## The strain along [010] under uniaxial stress at which TiNiPt2Si4 (Pm) attains a chosen transverse strain

Here the question is at which strain along [010] under uniaxial stress the transverse strain of TiNiPt2Si4 (Pm) comes to -0.7 % (within 0.1 %). Calculations with PET-OMat-S in UPET provide the answer. Runs are available at -2, -1, +1 and +2 % and at no other settings.

At +1 %, the starting point, the result is -0.3 %. The value so far is too high. Since a crystal that is stretched in one direction usually shrinks across it, the next run moved to +2 %, which gave -0.7 %. This is close enough to -0.7 % to satisfy the tolerance, and the search stops at this point.